What we set out to find was the biaxial strain in the (0001) plane that brought the maximum zone-centre phonon frequency without LO shift of ScInN2 (R-3m) to 588 cm⁻¹ within 1 cm⁻¹, using PBE calculations in VASP. Only the settings -0.5, 0, +0.5 and +1 % are admissible for the calculations.

We started at 0 % and got 594 cm⁻¹.

The value so far was too high. One point could not tell us the direction, so a second run at +0.5 % was needed, and it gave 588 cm⁻¹. So we had hit the target within the tolerance and stopped.